Finding the biaxial strain in the (001) plane that sets the density of Zr3Hf5N8 (P2/m)

The question is at which biaxial strain in the (001) plane the density of Zr3Hf5N8 (P2/m) reaches 11.444 g/cm³, within 0.020 g/cm³. Calculations with r2SCAN in VASP 6.6.1 answer it. Runs are available only at -2.25, -1.5, -0.75 and 0 %.

The first setting is 0 %. It gives 11.331 g/cm³.

The last result was too low. The next setting was chosen on the side indicated by a known effect. That effect is that stretching a crystal usually lowers its density. With -1.5 %, the value is 11.534 g/cm³.

From a straight line through the last two runs, the target lies at about -0.83 %. At -0.75 %, the nearest setting, the result is 11.431 g/cm³.

No further runs are needed. The tolerance is met.